## Crystals of space group Pm-3m: screening by shear modulus

Calculations with PET-MAD-S 1.6+D3(BJ) in UPET 0.3.1 are used to identify, among 11 crystals of space group Pm-3m, a crystal with a shear modulus of 9 GPa, within 1 GPa. Candidates are taken one at a time.

The candidates and their volumes per atom, taken from earlier calculations, are as follows.

<table>
<tr><th>candidate</th><th>volume per atom (Å³)</th></tr>
<tr><td>Ba3SrF8</td><td>18.681</td></tr>
<tr><td>Ca4SeS3</td><td>23.505</td></tr>
<tr><td>Ba3CaBr8</td><td>35.519</td></tr>
<tr><td>Ba3CaH8</td><td>18.363</td></tr>
<tr><td>Ba3CaCl8</td><td>30.372</td></tr>
<tr><td>Na8Se3S</td><td>24.390</td></tr>
<tr><td>Rb8Se3S</td><td>41.055</td></tr>
<tr><td>Ag4I3Cl</td><td>26.699</td></tr>
<tr><td>Ca4Se3S</td><td>24.970</td></tr>
<tr><td>BaSr3F8</td><td>16.916</td></tr>
<tr><td>Na3LiH4</td><td>11.915</td></tr>
</table>

Previous results for crystals of space group Pm-3m show volume per atom and shear modulus varying in opposite directions in most cases, those with a larger volume per atom having a lower shear modulus. This was used to direct the search.

The first candidate is Ca4SeS3, with a calculated shear modulus of 40 GPa. This result is too high, so a crystal with a larger volume per atom is taken next: Rb8Se3S, with 41.055 Å³. It gives 7 GPa. Since the result is too low, Ba3CaBr8 is chosen next for its smaller volume per atom of 35.519 Å³. Its calculated value is 9 GPa. As the result lies within the tolerance, the search ended with this crystal.